We look for the biaxial strain in the (0001) plane that gives WMoN2 (P6_3/mmc) a density of 12.604 g/cm³, to within 0.030 g/cm³, using PBEsol in VASP. We can run the calculations only at -1.6, -0.8, 0, +0.8 and +1.6 %.

First run at 0 %: 12.884 g/cm³. The value so far is too high. Since stretching a crystal usually lowers its density, the next run moves to +1.6 %, which gives 12.600 g/cm³. This meets the target of 12.604 g/cm³, so no further runs are needed.